This search concerns GaBP2 (R3m): which strain along [0001] under uniaxial stress gives a minimum direct gap of 2.08 eV, within 0.01 eV? Each run is an HSE06@PBE calculation in GPAW 26.7.0. Before these calculations, the structures were relaxed with PBEsol. Only the settings -1, -0.5, 0, +0.5 and +1 % are available, so the search is limited to these values.

First setting: 0 %. Result: 2.10 eV. Since the value is too high and one run cannot tell the direction, we also run at −0.5 %. The result is 2.08 eV. The value lies within the tolerance of the target, so no further runs are needed.